The aim here is to find which of 12 crystals of space group Cmmm that contain tungsten has a volume per atom of 16.248 Å³ within 0.100 Å³, calculating the volume per atom with r2SCAN in VASP 6.6.1 for one candidate at a time. The mean atomic mass, already known for each candidate, is listed in the following table.

```
candidate  mean atomic mass (u)
TaNb2W3                  153.05
TaW4Mo3                  150.52
TaNb3W4                  149.38
W3Mo                     161.87
VW3Si8                    68.93
Ti3TaW4                  132.49
TiW7                     166.84
TaW3Si8                   79.76
WSi3O8                    33.01
W5Mo                     169.19
TaW5                     183.36
NbW3Si8                   72.43
```

The choice of candidates was guided by a trend seen earlier for crystals of space group Cmmm that contain tungsten: where the mean atomic mass is higher, the volume per atom is mostly larger as well.

Starting with W5Mo, the calculation yields 15.926 Å³.

The value is too low, which points to a crystal with a higher mean atomic mass, and TaW5, whose mean atomic mass is 183.36 u, yields 16.255 Å³.

This crystal meets the target within the tolerance and ends the search.